Task: find the biaxial strain in the (0001) plane at which MgSiO3 (R-3) has a band gap of 8.02 eV ± 0.03 eV, using HSE06 in VASP. Relaxation of the structures had been done earlier, with PBE. The available settings are -3, -2, -1 and 0 %, and no others.

The run at 0 % comes first and returns 7.58 eV.

The first run used an end setting of the range and its result was too low, so only settings on one side remain. The next is -2 %, which gives 8.02 eV. The result is close enough to 8.02 eV, and the search ends here.